**Tuning the minimum direct gap of W3MoTe3Se5 (P3m1) by biaxial strain in the (0001) plane**

The target is a minimum direct gap of 0.328 eV for W3MoTe3Se5 (P3m1), with a tolerance of 0.010 eV. The setting varied is biaxial strain in the (0001) plane, and each point is calculated with r2SCAN+rVV10 in VASP. The crystal structures had been relaxed with rev-vdW-DF2 before these calculations. Only -1.5, -1, -0.5 and 0 % can be used as settings for the runs.

Starting from 0 % gives 0.177 eV.

Too low a value from the first run, made at the outermost setting, leaves one side to search. Running −1 % next yields 0.297 eV.

The last step did not go far enough. Continuing in the same direction to −1.5 % yields 0.364 eV.

No setting meets the target. Adjacent settings −1.5 % and −1 % give results on either side of 0.328 eV, neither within the tolerance. With 0.297 eV, −1 % is the closer of the two. A linear estimate between them places the target at about −1.23 %.

The table gives every run in the order of execution.

```
strain (%)  minimum direct gap (eV)
0                             0.177
−1                            0.297
−1.5                          0.364
```